At which strain along [1-100] under uniaxial stress does the density of ReMoSeS3 (P3m1) reach 7.10 g/cm³, within 0.01 g/cm³? Calculations with PBE+D3(BJ) in the unnamed plane-wave code answer this. The available settings are -3, -1.5, 0, +1.5 and +3 %, and no others.

The calculation at 0 % comes first. It gives 7.22 g/cm³. At this point the value is too high. The next setting follows from a known fact: stretching a crystal usually lowers its density. So we take +3 %. This gives 7.10 g/cm³. This is within the tolerance of the target value. We stop here after two runs.